Progress on screening crystals of two elements by density

Among 13 crystals of two elements, we are looking for a density of 9.7 g/cm³, within 0.4 g/cm³, calculating one candidate after another with MACE-MPA-0 in MACE 0.3.16.

Here is the mean atomic mass of each candidate, which we already know:

```
candidate	structure	mean atomic mass (u)
NbMo3	P2/m	95.2
AgAu	CsCl type	152.4
Ta2B	CdI2 type	124.2
NiF2	rutile	32.2
Au3Mo	Fm-3m	171.7
NbN	wurtzite	53.5
GaPb	I-4m2	138.5
IrTe2	C2/m	149.1
Cr5Te8	P-3m1	98.5
MoN	WC type	55.0
Co2Cu	C2/m	60.5
Ta3Rh	Pm-3n	161.4
Zn3Ga	Immm	66.5
```

In earlier results for crystals of two elements, those with a higher mean atomic mass have tended to show a higher density, and we use that to choose the next candidate. First up is NbN, with a density of 6.8 g/cm³. The result is below the target, so the next pick has a higher mean atomic mass. That is NbMo3, with 95.2 u, and it gives 9.7 g/cm³. This is the one we were looking for, found after two runs.